To find the shear strain between [0001] and [11-20] for which the mean nearest-neighbour distance of Y2O3 (P-3m1) equals 2.246 Å within 0.001 Å, we run a series of PBEsol calculations in the unnamed code. The calculations are limited to a fixed set of settings, namely 0, +1.8, +3.6 and +5.4 %.

Our first run is at 0 % and gives 2.257 Å.

Next came +1.8 %, which gave 2.252 Å. It was chosen because the first run, made at the outermost setting, had produced a value that was too high, leaving only the settings on one side.

A linear estimate through the two most recent results points to about +4.0 %. At +3.6 %, the nearest setting available, we get 2.246 Å.

This meets the tolerance, and the search ends here, having taken three runs in total.